Search over strain along [11-20] under uniaxial stress for a given minimum direct gap in SrBi2O6 (P-31m)

For SrBi2O6 (P-31m), the strain along [11-20] under uniaxial stress that gives a minimum direct gap of 3.47 eV, within 0.01 eV, is sought here with DD-r2SCANH in VASP. All calculations start from structures relaxed with r2SCAN. The accessible settings are limited to 0, +1, +2 and +3 %, and no intermediate values can be run.

Starting at 0 %, the result is 3.62 eV.

With the first run at the end of the available range and its result too high, all remaining candidates lie on one side. +1 % is tried next and gives 3.55 eV.

Next, a linear estimate through the last two runs gives about +2.1 %, so the run is made at +2 %, the nearest available. It gives 3.48 eV.

This is within the tolerance of the target, and the search ends.